The question: at which biaxial strain in the (100) plane does the density of TiSiO4 (P2) reach 2.509 g/cm³, within 0.010 g/cm³? We answer it with PBEsol calculations in VASP. Only -3, -1.5, 0, +1.5 and +3 % can be used as settings.

First run: +1.5 %. Result: 2.357 g/cm³. So far the value is too low. Physics helps here: stretching a crystal usually lowers its density. The next run therefore uses 0 % and gives 2.431 g/cm³. The last two runs define a straight line. It meets the target at roughly -1.6 %. At -1.5 %, the nearest setting, we get 2.507 g/cm³. This meets the target of 2.509 g/cm³. The search took three runs.

The table sums up the runs. The rows follow the order of calculation.

| strain (%) | density (g/cm³) |
|---|---|
| 1.5 | 2.357 |
| 0 | 2.431 |
| -1.5 | 2.507 |